At which share of In replaced by Ga does the density of In2SbP (R3m) come to 5.000 g/cm³, within 0.010 g/cm³? Calculations with MACE-MPA-0, run in MACE 0.3.16, are used to find out. Calculations are available only at 0, 37.5, 50, 75 and 100 %.

A first run at 0 % yields 5.106 g/cm³. A value above the target from the first run, taken at an end of the range, leaves only one direction open. Next in that direction is 37.5 %, with a result of 5.020 g/cm³. The last two runs, joined by a straight line, reach the target at approximately 46 %. The next run is therefore at 50 %, which gives 4.995 g/cm³. As this is within the tolerance around the target, the search ends.